Search over biaxial strain in the (001) plane for a target density in CaBrCl (P2/m)

Using PBEsol in ABINIT 10.8.3, the biaxial strain in the (001) plane is varied until the density of CaBrCl (P2/m) lies within 0.002 g/cm³ of 2.839 g/cm³. The available settings were limited to -2.4, -1.2, 0, +1.2 and +2.4 %.

With the setting at 0 %, the first result is 2.856 g/cm³.

It is known that stretching a crystal usually lowers its density. With the current value too high, this points to +2.4 %, and the result there is 2.839 g/cm³.

Here the target of 2.839 g/cm³ is met within the tolerance, after two runs in total.